At which share of Cd replaced by Zn does the bulk modulus of CdO (rock salt) reach 140.4 GPa, within 2.0 GPa? Calculations with PBE in VASP answer this. The calculations are limited to 0, 25, 50, 75 and 100 %.

Starting at 25 %, we obtain 133.1 GPa. Since the value is too low and one run leaves the direction open, we test 0 % and get 126.4 GPa. A linear estimate from the last two runs puts the target at about 52 %, so we run the closest setting, 50 %, and get 141.0 GPa. That is within tolerance, so no further run is needed. The search took three runs.